Exercise: choosing among crystals that contain palladium by mean nearest-neighbour distance

Task: search 10 crystals that contain palladium for a mean nearest-neighbour distance of 2.746 Å within 0.020 Å, running PBE in the unnamed plane-wave code for one candidate at a time.

The candidates, with their known mean atomic mass:

| candidate | mean atomic mass (u) |
|---|---|
| Fe2PdPt (Pmmm) | 103 |
| CuPd5Sn6 (P-3m1) | 109 |
| Co2NiPdP2 (P-62m) | 57 |
| HfPdO3 (R-3) | 67 |
| Fe5CoPd3Rh (P4mm) | 76 |
| Zn2Cd4PdPt (Pmm2) | 110 |
| Ni3Pd3Sn2 (Pm) | 92 |
| Hg2PdPt (C2/m) | 176 |
| MnPd2Sb (Pm-3m) | 97 |
| Co2PdPtSi3Ge (Pm) | 72 |

Earlier results for crystals that contain palladium show that a higher mean atomic mass mostly goes with a larger mean nearest-neighbour distance. This guides the choice.

1. We start with Fe5CoPd3Rh: 2.599 Å.
2. This is too low, so a crystal with a higher mean atomic mass comes next: Ni3Pd3Sn2, with a mean atomic mass of 92 u. It gives 2.669 Å.
3. A straight line through the last two results puts the target at a mean atomic mass of about 110 u. Of the crystals left, Zn2Cd4PdPt comes nearest (110 u), and it gives 2.818 Å.
4. By a straight line through the last two points, the target needs a mean atomic mass near 101 u. Fe2PdPt, with 103 u, is closest among the rest and yields 2.689 Å.
5. To bring the value up, we choose a higher mean atomic mass. CuPd5Sn6 has 109 u and gives 2.740 Å.

The search ends here: this crystal is the one sought, after five runs.